This search determines the biaxial strain in the (001) plane that brings the maximum zone-centre phonon frequency without LO shift of Ta3Mo (P4/mmm) to 214.0 cm⁻¹, within 0.7 cm⁻¹. Calculations use PET-OMAD-S and are performed in UPET. Runs are available only at the following settings: -2.25, -1.5, -0.75 and 0 %.

The first run is made at 0 % and gives 204.7 cm⁻¹. First run: boundary setting, value too low. Consequently only one direction is open. The next run, with -0.75 %, returns 209.0 cm⁻¹.

A straight line through the last two runs reaches the target at about -1.62 %. The nearest available setting is -1.5 %, which gives 213.6 cm⁻¹. The result agrees with the target of 214.0 cm⁻¹ within the tolerance. The search is complete after three runs.